This section searches 10 crystals of space group P-3m1 for a heat capacity at 300 K of 23.91 J/(K·mol of atoms) within 0.20 J/(K·mol of atoms), calculating one candidate at a time with PBEsol in Quantum ESPRESSO. The following table lists the candidates together with the mean atomic mass of each, already known.

| candidate | mean atomic mass (u) |
|---|---|
| BaSr2Hg3 | 152.39 |
| BaCd2P2 | 84.82 |
| CaAl2Si2 | 30.04 |
| SiGe | 50.36 |
| Sc3Au2Pt | 120.65 |
| Be2AlRh3 | 58.96 |
| CaMg2Sb2 | 66.44 |
| Cs3BrCl2 | 91.59 |
| Cs2RbCl3 | 76.27 |
| BaMg2Sb2 | 85.89 |

For crystals of space group P-3m1, previous calculations indicate that the heat capacity at 300 K is mostly higher where the mean atomic mass is higher. The candidates are selected on this basis.

SiGe is calculated first and gives 21.65 J/(K·mol of atoms). The value lies below the target. Choosing a higher mean atomic mass, the next candidate is BaMg2Sb2 at 85.89 u, giving 24.23 J/(K·mol of atoms). By a linear estimate, the target corresponds to a mean atomic mass of about 81.48 u. The candidate nearest to this, BaCd2P2 at 84.82 u, yields 24.02 J/(K·mol of atoms). This crystal is therefore the one sought, and the search ends.